We want the strain along [11-20] under uniaxial stress at which MoSeS (R3m) has a transverse strain of -0.503 %, to within 0.050 %. The runs use rev-vdW-DF2 in CP2K. The available settings are -2, -1, +1 and +2 %. There are no runs at any other setting.

We start at +1 %. That gives -0.242 %. We know that a crystal that is stretched in one direction usually shrinks across it. With the current value too high, that points to +2 %, and the run there gives -0.491 %. That is close enough to -0.503 %, within the tolerance, so the search ends after two runs.